Adjusting thickness of a film with (100) faces to reach a chosen mean nearest-neighbour distance for LiCu3 (I4/mmm)

Aim: find the thickness of a film with (100) faces at which LiCu3 (I4/mmm) has a mean nearest-neighbour distance of 2.453 Å, within 0.003 Å. The runs use PET-MAD-S 1.6 in UPET. For reference, the available settings are 3.6, 5.5, 7.3 and 9.1 Å, and no others.

First run at 3.6 Å: 2.398 Å.

Value too low on the first run, at the limit of the range. With only one side left to try, 7.3 Å is the obvious next step. It returns 2.460 Å.

Between 3.6 Å and 7.3 Å the value passes the target, so 5.5 Å is tried next. Result: 2.451 Å.

This meets the target of 2.453 Å to within the tolerance, and the search ends.